Looking through films that contain gallium for a set value of ionisation energy

The question is which of 13 films that contain gallium has an ionisation energy of 5.751 eV, to within 0.060 eV. The ionisation energy is calculated for one candidate at a time with HSE06@PBE in GPAW. The crystal structures had been relaxed beforehand with PBE. The band gap of each candidate is known from earlier calculations:

```
candidate,crystal structure,film,band gap (eV)
Ga2Te3(010),Cc,19.3 Å,1.17
AlGa4P5(100),Imm2,7.8 Å,2.03
Al3Ga2As3P2(100),Imm2,4.0 Å,2.61
AlGa2SbAs2(100),Imm2,4.2 Å,1.66
Ga2Ge2O7(001),C2/c,9.3 Å,4.50
Ga5In10As11P4(11-20),–,"11 Å, P at the surface",1.17
AlGaInN3(11-20),P3m1,8.2 Å,1.88
AlGa2In3N6(10-10),P31m,5.1 Å,1.57
Al2GaAsP2(010),Imm2,17.8 Å,1.72
CaGaGeH(11-20),P3m1,6.2 Å,0.83
Al4GaAs5(100),Imm2,6.1 Å,0.92
Al2GaP3(010),Cc,11.7 Å,1.92
Ga3AlN4(11-20),P3m1,6.4 Å,3.16
```

Among films that contain gallium, a larger band gap has mostly gone with a higher ionisation energy in earlier results. The search uses this as a guide.

1. A first run on AlGa2SbAs2(100) returns an ionisation energy of 5.370 eV.
2. Too low. Moving to a larger band gap, we try Al2GaP3(010) (1.92 eV), which gives 6.065 eV.
3. Linear estimate from the last two results: a band gap of about 1.80 eV. The closest remaining candidate is AlGaInN3(11-20), at 1.88 eV, which gives 6.086 eV.
4. AlGaInN3(11-20) does not follow the rule of thumb: its result is further from the target. Band gap alone is not enough to guide the choice, and we go on. As the result is above the target, the next candidate should have a smaller band gap. Al2GaAsP2(010), at 1.72 eV, comes out at 5.740 eV.

That matches the target of 5.751 eV. Search closed after four runs.